# Searching among crystals of four elements for a wanted formation energy

Using MACE-MPA-0 in MACE, we calculate the formation energy of 11 crystals of four elements one by one until a value of -0.36 eV/atom, within 0.09 eV/atom, turns up.

From earlier calculations, the volume per atom of each candidate is already known:

```
candidate    structure  volume per atom (Å³)
La2CuSnO6          R-3                 13.22
NbCrAlC         P6_3mc                 12.99
AlAgSiS4           I-4                 22.44
HfTa3Se7O         Pmm2                 23.47
La2SnPbSe6        I4/m                 29.44
ZrHfSn2O8         C2/m                 12.87
Al3CuPtIr         P4mm                 13.74
TiSi2GeO8         Imm2                  9.09
TiTaCN             R3m                 10.40
Al2GaIn3As6      P-4m2                 26.47
SrCu3AuSb2         R3m                 20.68
```

The choice is guided by earlier results for crystals of four elements, where a larger volume per atom mostly went along with a higher formation energy. The calculation for AlAgSiS4, our first candidate, gives a formation energy of -0.71 eV/atom. That's too low, so next is a crystal with a larger volume per atom: Al2GaIn3As6, at 26.47 Å³. It gives -0.32 eV/atom. The result is close enough to -0.36 eV/atom, so we have found the crystal we were after.